The candidates are 16 crystals that contain fluorine. The goal is a minimum direct gap of 6.8 eV, within 0.3 eV. We calculate the minimum direct gap of one candidate after another, with GLLB-SC in GPAW. All structures had been relaxed with r2SCAN first. That is a different method from the one used here.

Known values of the mean atomic mass for all candidates:

| candidate | mean atomic mass (u) |
|---|---|
| BeF2 (P3_121) | 16 |
| CaClF (P4/nmm) | 32 |
| Y3CF5 (P-62m) | 42 |
| TiTl2F6 (P-3m1) | 63 |
| GeClF (P4/nmm) | 42 |
| BaClF (P4/nmm) | 64 |
| BaMgBr2F2 (Cm) | 60 |
| MgF2 (rutile) | 21 |
| SrBrF (P4/nmm) | 62 |
| CdF2 (fluorite) | 50 |
| BaIF (P4/nmm) | 94 |
| GaH3NF3 (Aem2) | 18 |
| SrF2 (fluorite) | 42 |
| BaBrF (P4/nmm) | 79 |
| Rb2GeF6 (Fm-3m) | 40 |
| K2GeF6 (Fm-3m) | 29 |

Among crystals that contain fluorine, earlier results link mean atomic mass and minimum direct gap. A higher mean atomic mass mostly means a smaller minimum direct gap. We pick candidates on that basis.

Start with SrBrF. The result is 8.9 eV. Above the target. The next candidate, BaBrF, has a higher mean atomic mass of 79 u. It gives 8.5 eV. This is too high, so we need a higher mean atomic mass. BaIF has 94 u. Its result is 6.8 eV. This is the crystal we were looking for.